The target is a formation energy of −2.4452 eV/atom, within 0.0700 eV/atom. The candidates are 9 crystals that contain zinc. One candidate at a time is calculated with LDA in VASP 6.6.1.

The table below lists one value per candidate. That value is the mean nearest-neighbour distance, taken from earlier calculations.

| candidate | mean nearest-neighbour distance (Å) |
|---|---|
| Zn5Te4S (R3m) | 2.507 |
| Zn4CdS5 (I-4m2) | 2.320 |
| ZnCd3Te3Se (R3m) | 2.586 |
| ZnAlInO4 (R3m) | 1.930 |
| ZnCd3Te4 (Cm) | 2.693 |
| Cs2Zn3TeN2 (P6/mmm) | 2.399 |
| Zn3SeS2 (Cm) | 2.313 |
| MgZn5O6 (P3m1) | 1.950 |
| Mn6ZnGeC2 (P4/mmm) | 2.009 |

For crystals that contain zinc, the mean nearest-neighbour distance and the formation energy tend to rise together. A larger mean nearest-neighbour distance usually means a higher formation energy. The search uses this pattern. Candidate one is Cs2Zn3TeN2. The calculated value is −0.2547 eV/atom. The target is lower. Hence ZnAlInO4 is tried, whose mean nearest-neighbour distance is smaller at 1.930 Å. Its value is −2.4090 eV/atom. This is the crystal sought. The search stops after two runs.